## Screening crystals of space group P4/mmm by effective electron mass

Calculations with vdW-DF-cx in SIESTA 5.4.2 are used to find which of 9 crystals of space group P4/mmm has an effective electron mass of 0.46 mₑ, within 0.01 mₑ. They are made for one candidate at a time. The crystal structures had been relaxed beforehand with another method, PBEsol.

The following table gives, for each candidate, the band gap obtained in earlier calculations.

```
candidate	band gap (eV)
ZrSnPb2O6	2.41
TiGe2SnO6	1.50
BaSn3Pb2O9	0.93
BaCaHf2O6	3.60
KLaSn2O6	1.26
BaCaSn2O6	0.96
Ba2SrSn3O9	0.75
Ba4Zr3SnO12	2.67
Ca2ZrSnO6	3.50
```

The choice is guided by what earlier results show for crystals of space group P4/mmm: a larger band gap usually comes with a larger effective electron mass.

The search starts with BaCaSn2O6. Its effective electron mass is 0.17 mₑ.

Since the value is too low, the next candidate is Ca2ZrSnO6, with a larger band gap of 3.50 eV. Its result is 0.36 mₑ.

To bring the value up, we move to a larger band gap and take BaCaHf2O6, at 3.60 eV. The calculation gives 0.46 mₑ.

Its result lies within the tolerance of the target, so this is the crystal sought, found after three runs.